The following runs, performed with PBEsol in VASP, seek the strain along [0001] under uniaxial stress that brings the minimum direct gap of Si3N4 (P6_3/m) to 4.27 eV, with a tolerance of 0.02 eV. Calculations are available only at the following settings: -1.5, -0.75, 0, +0.75 and +1.5 %.

A first calculation at 0 % returns 4.38 eV. This is above the target. Since a single run does not show which direction to take, a second run is made at +1.5 %. It gives 4.16 eV. A straight line through the last two runs reaches the target at about +0.75 %. The nearest available setting is +0.75 %, which gives 4.27 eV. The deviation from the target is within the tolerance, and the search stops here.